# Strain along [0001] under uniaxial stress and the mean nearest-neighbour distance of GaInSb2 (P3m1)

Calculations with PBEsol in GPAW are used to find the strain along [0001] under uniaxial stress at which GaInSb2 (P3m1) attains a mean nearest-neighbour distance of 2.683 Å, to within 0.001 Å. Runs can be carried out at -4.5, -3, -1.5 and 0 %, and at no other setting.

At 0 %, the initial run gives 2.694 Å. The value obtained so far is too high. Since stretching a crystal usually moves its atoms apart, the next run uses -3 %, which gives 2.675 Å. Following a straight line through the two latest results leads to about -1.7 %. The nearest setting, -1.5 %, produces 2.683 Å. The result therefore matches the target of 2.683 Å within the tolerance, and no further runs are needed.